This page records a search for the biaxial strain in the (001) plane that brings the density of RbLaZr2O6 (Amm2) to 5.696 g/cm³ (tolerance 0.009 g/cm³), using PET-MAD-S 1.6 in UPET. Runs are possible at 0, +0.8, +1.6 and +2.4 % and at no other settings.

At 0 % the result is 5.812 g/cm³. The result so far is too high. Since stretching a crystal usually lowers its density, I moved to +1.6 %, which gives 5.691 g/cm³. This run meets the target. The answer is +1.6 %, giving 5.691 g/cm³.